# Search among crystals of four elements for a given effective electron mass

Which of these 10 crystals of four elements reaches an effective electron mass of 0.324 mₑ within 0.020 mₑ? Running them in turn with PW91 in SIESTA. Note on geometry. Relaxed earlier with PBE, a different method. Each candidate already has a calculated minimum direct gap. The values are below.

```
candidate           minimum direct gap (eV)
AlGaBP3 (C222_1)                        1.4
LaLu2AlO6 (Amm2)                        3.6
AlInCdO4 (R3m)                          1.0
Ca3Zr2HfO9 (P-3m1)                      3.5
Sr2HfSnO6 (P4/m)                        3.6
ZnSn2PbO6 (Cm)                          2.0
Al5Ga2BN8 (P3m1)                        3.0
Ca2TiSiO6 (P4/mmm)                      2.3
BaZnSeO (Pm)                            1.1
In2Cd3GeO8 (Cm)                         0.4
```

We pick using a trend seen before in crystals of four elements. Those with a larger minimum direct gap mostly have a larger effective electron mass. The trend is not assumed beyond crystals of four elements.

Started with AlInCdO4. Got 0.206 mₑ.

Under target, so larger minimum direct gap next. Candidate AlGaBP3, minimum direct gap 1.4 eV. Result: 0.338 mₑ.

This is the one. We stop here.